Which biaxial strain in the (001) plane gives Sc2TaVO8 (I-4) a mean nearest-neighbour distance of 1.8804 Å, within 0.0010 Å? This is found by calculation, with PBEsol in the unnamed code. The available settings are -1.5, 0, +1.5 and +3 %, and no others.

First run at 0 %: the result is 1.8677 Å. So far the result is too low. It is known that stretching a crystal usually moves its atoms apart. The search therefore moves to +3 %, which gives 1.8808 Å. This lies close enough to the target of 1.8804 Å, and the search stops after two runs.